This entry seeks the biaxial strain in the (11-20) plane at which KSrCO3F (P-6m2) has a mean nearest-neighbour distance of 1.837 Å. A deviation of 0.001 Å is accepted. The runs use PET-MAD-S 1.6 in UPET. Runs are available only at the following settings: 0, +1, +2 and +3 %.

At 0 % the result is 1.828 Å. The result up to now is too low. The relevant fact is that stretching a crystal usually moves its atoms apart. This points toward +1 %. At +1 % the value is 1.837 Å. This is close enough to the target. No further runs are needed.